Calculations with PBE in SIESTA determine the share of Ge replaced by Si at which NiPd2PtGe4 (Pm) has a lattice parameter a of 5.7158 Å, to within 0.0100 Å. The available settings are limited to 0, 25, 50, 75 and 100 %.

First run, at 75 %: 5.6159 Å. Since the value is too low and a single run gives no direction, the next run is at 50 %. Result: 5.6588 Å. From a straight line through the two latest results, the target is expected near 17 %. At 25 %, the nearest setting available, the result is 5.7214 Å. This meets the target. Result: 25 %, 5.7214 Å, after three runs.